**Screening crystals of space group Pmn2_1 by minimum direct gap**

This search goes through 9 crystals of space group Pmn2_1 looking for a minimum direct gap of 1.04 eV (tolerance 0.08 eV). Each candidate is calculated on its own, using LDA in Quantum ESPRESSO. Structures come from an earlier relaxation with PBEsol. The mean atomic mass of each candidate is already known:

| candidate | mean atomic mass (u) |
|---|---|
| Al2SeS | 41 |
| In2SeS | 85 |
| InAlN2 | 42 |
| Sr2Li2TeC | 55 |
| AlBN2 | 16 |
| GaInSe2 | 86 |
| GaInS2 | 62 |
| MgZnO2 | 30 |
| GaAlN2 | 31 |

Earlier work on crystals of space group Pmn2_1 suggests a rule of thumb: where the mean atomic mass is higher, the minimum direct gap is mostly smaller. We follow it here. The first run is GaInS2, giving 1.58 eV. The last result is above the target, so the search moves to a higher mean atomic mass. In2SeS, with 85 u, gives 1.18 eV. Too high, so we chose GaInSe2, with a higher mean atomic mass of 86 u. It gives 1.03 eV. That settles it: this is the crystal we were looking for.